A crystal with the wanted shear modulus among crystals of space group C2/m

Goal: among 9 crystals of space group C2/m, find one with a shear modulus of 21.14 GPa (tolerance 3.00 GPa). Each candidate is calculated separately in GPAW at the PBEsol level. Listed here: volume per atom for every candidate, taken from earlier calculations.

\begin{tabular}{lr}
\hline
candidate & volume per atom (Å³) \\
\hline
RbK5I6 & 43.705 \\
GeO2 & 9.953 \\
Pb6SeS5 & 26.050 \\
SrCaCd4P4 & 22.402 \\
Rb2CaHfSe4 & 28.354 \\
ReGe2 & 15.849 \\
LiAsSe2 & 20.533 \\
SiO2 & 8.326 \\
Bi4PClO4 & 18.204 \\
\hline
\end{tabular}

Guide for the choice: in earlier results for crystals of space group C2/m, a larger volume per atom mostly comes with a lower shear modulus.

1. The first calculation, for Bi4PClO4, gives 37.68 GPa.
2. To bring the value down, SrCaCd4P4 is chosen (volume per atom 22.402 Å³, larger). Result: 37.24 GPa.
3. The result is above target. Next comes Pb6SeS5, whose volume per atom is larger at 26.050 Å³, and it gives 32.40 GPa.
4. Since the value is too high, a crystal with a larger volume per atom is chosen next. This is Rb2CaHfSe4, with 28.354 Å³, and it gives 23.93 GPa.

That matches. Search done after four runs.